# Lattice parameter c of KAuSeO6 (P312) as a function of pressure

Problem: at which pressure does the lattice parameter c of KAuSeO6 (P312) reach 5.152 Å, within 0.040 Å? Calculations with SevenNet-0 in SevenNet 0.13.0 answer this. Admissible settings: 0, 4, 8 and 12 GPa. No intermediate values can be computed.

Starting at 8 GPa gives 5.351 Å. The value so far is too high. Since pressure usually shortens the lattice parameters, the next run uses 12 GPa. It gives 5.128 Å.

This meets the target 5.152 Å within the tolerance. The search ends, having taken two runs. The interpolated setting for exactly 5.152 Å is about 11.57 GPa.